Tuning the mean nearest-neighbour distance of SrSnS3 (Amm2) by pressure

Which pressure brings the mean nearest-neighbour distance of SrSnS3 (Amm2) to 2.6622 Å, within 0.0030 Å? PBE calculations in CP2K are made at several settings to find out. Runs are available only at 0, 1.5, 3 and 4.5 GPa.

The run at 0 GPa comes first and gives 2.7110 Å. So far the value was too high. The next setting, 1.5 GPa, lies on the side indicated by the fact that pressure usually brings the atoms closer together. Its result was 2.6848 Å. A straight line through the last two runs reaches the target at about 2.8 GPa. The nearest available setting, 3 GPa, gives 2.6631 Å. This lies within the tolerance of the target, so the search ends.

The following table gives every run described above, in order of execution.

| pressure (GPa) | mean nearest-neighbour distance (Å) |
|---|---|
| 0 | 2.7110 |
| 1.5 | 2.6848 |
| 3 | 2.6631 |